There are 10 crystals that contain tin to choose from. We want one with a transverse speed of sound of 2.4 km/s, give or take 0.1 km/s. Each candidate is calculated in turn with PET-MAD-S 1.6 in UPET.

Past calculations have worked out the mean nearest-neighbour distance for each of these crystals. The table below collects them.

```
candidate,structure,mean nearest-neighbour distance (Å)
SiSnC2,I-42d,1.976
TiW2SnS8,C2/m,2.430
Si4Ge5Sn2C,Cm,2.310
Na2HgSnTe2S2,Fmm2,2.614
SnPb3Te2Se2,R3m,3.125
Zr2SnN4,Imma,2.120
Ge3Sn5C2,Cm,2.316
Si4Ge4Sn3Pb,P1,2.481
SiGeSnN4,Pm,1.816
Hg2GeSnSb3P,P1,2.553
```

For crystals that contain tin, earlier results point one way. When the mean nearest-neighbour distance is larger, the transverse speed of sound is mostly lower. That helps decide which candidate to try. The first candidate is SiGeSnN4. Its transverse speed of sound comes out at 3.7 km/s. To bring the value down, we need a larger mean nearest-neighbour distance. Si4Ge5Sn2C has 2.310 Å and gives 3.0 km/s. A linear estimate points to a mean nearest-neighbour distance near 2.733 Å. The nearest remaining candidate is Na2HgSnTe2S2, with 2.614 Å. Its result is 1.2 km/s. A straight line through the last two results puts the target at a mean nearest-neighbour distance of about 2.411 Å. Of the crystals left, TiW2SnS8 comes closest, at 2.430 Å. It gives 2.4 km/s. That matches the target of 2.4 km/s. The search ends here, after four runs.